This memo tracks a search: for MgB2 (P6/mmm), what isotropic strain brings the volume per atom to 9.74 Å³ within 0.06 Å³? Each run uses PBE in the unnamed plane-wave code. We can run the calculations at -3, -2.5, -2, -1.5, -1, -0.5, 0, +0.5, +1, +1.5, +2, +2.5 and +3 % and at no other settings.

At +3 %, the first result is 10.52 Å³. So far the result is too high. We know that a stretched lattice has more volume per atom, so that points to +2.5 % as the next setting. It gives 10.36 Å³.

From the last two runs, a linear estimate lands at about +0.56 %. The closest setting we can use is +0.5 %. Result: 9.77 Å³. The search ends here, since this is within the tolerance. Total: three runs.